The biaxial strain in the (100) plane at which AlIn3Sb4 (Pmm2) reaches a target density

The question is which biaxial strain in the (100) plane gives AlIn3Sb4 (Pmm2) a density of 5.261 g/cm³, within 0.010 g/cm³. It is answered by calculations with PBEsol, carried out in VASP. Calculations are available only at the following settings: -1.5, -0.75, 0, +0.75 and +1.5 %.

A first calculation at 0 % gives 5.370 g/cm³. The next run uses +1.5 % and gives 5.263 g/cm³. This choice follows from the value so far being too high, since stretching a crystal usually lowers its density. This is within the tolerance, and the search ends after two runs.